# Determination of the pressure required for a target lattice parameter a in NbAl6W (P4/mmm)

The pressure at which the lattice parameter a of NbAl6W (P4/mmm) reaches 3.721 Å, within 0.005 Å, was determined from r2SCAN calculations performed with the unnamed code. Only the settings 0, 4, 8, 12 and 16 GPa could be sampled in the calculations.

A value of 3.820 Å resulted from the initial run at 0 GPa. The value obtained so far was too high. Since pressure usually shortens the lattice parameters, the search moved to 8 GPa, which gave 3.757 Å. A linear estimate based on the last two results places the target near 12.6 GPa. The closest available setting is 12 GPa, at which 3.730 Å was obtained. Since the previous change was insufficient though correct in direction, the next run was made further on, at 16 GPa, yielding 3.705 Å. The search ends without a suitable setting. The target of 3.721 Å lies between the results for the neighbouring settings 12 GPa and 16 GPa, but neither of them is within the tolerance. The closest result, 3.730 Å, is obtained with 12 GPa. Linear interpolation between the two results places the target at approximately 13.4 GPa.